Goal: the biaxial strain in the (10-10) plane at which the density of Hf5Ge3 (P6_3/mcm) reaches 12.30 g/cm³, within 0.01 g/cm³. Calculations use r2SCAN in VASP 6.6.1. The choice is limited to -1.5, -1, -0.5 and 0 %. Runs at other settings are not possible.

First setting −1.5 %. The value comes out as 12.47 g/cm³. The result is too high. From physics, stretching a crystal usually lowers its density. That points to −0.5 % as the next setting. −0.5 % gives 12.30 g/cm³. The target was 12.30 g/cm³. This result is within the tolerance. No further runs are needed.